Goal: find, among 13 crystals of three elements, a crystal whose band gap is 0.96 eV give or take 0.10 eV. Method: HSE06, code: PySCF, one crystal per run. We did not relax the structures again here. They come from an earlier relaxation with PBEsol.

We have the mean atomic mass for all candidates in hand. Here it is.

| candidate | structure | mean atomic mass (u) |
|---|---|---|
| PbTiO3 | R3m | 61 |
| SrTiO3 | cubic perovskite | 37 |
| LiAgTe | half-Heusler | 81 |
| KCdP | P4/nmm | 61 |
| ScAlN2 | P-4m2 | 25 |
| Au4BrN | P-43m | 147 |
| ZrSiO4 | F-43m | 31 |
| AlCuSe2 | I-42d | 62 |
| CuInS2 | I-42d | 61 |
| Sc2GaN3 | P-3m1 | 34 |
| Tl3AsS3 | R3m | 112 |
| CsRbSe | P4/nmm | 99 |
| GeSnTe2 | Cm | 112 |

Earlier results for crystals of three elements show that those with a higher mean atomic mass mostly have a smaller band gap. We use this to guide the choice among the candidates.

We start with AlCuSe2, which gives 1.95 eV. The result is above the target. We move to a higher mean atomic mass and pick LiAgTe (81 u), which gives 0.94 eV. The result lies within the tolerance, so this crystal is the one we wanted.